The task was to determine the biaxial strain in the (010) plane that brings the density of Co2CS (Pmn2_1) to 6.097 g/cm³ within 0.006 g/cm³. I used PBE in GPAW for this. Runs are possible only at the following settings: -1.5, -1, -0.5 and 0 %.

The calculation at 0 %, the first of the series, gave 6.045 g/cm³. It is known that stretching a crystal usually lowers its density. As the value was too low, the next run used -0.5 %, and the result was 6.079 g/cm³.

Since the last step helped but did not go far enough, I continued to -1 %, which gave 6.111 g/cm³. No setting meets the requirement. The target of 6.097 g/cm³ lies between the results for -1 % and -0.5 %, which are neighbouring settings, but neither result is within the tolerance. The closer of the two is -1 %, with 6.111 g/cm³. A straight line between the two results reaches 6.097 g/cm³ at about -0.78 %.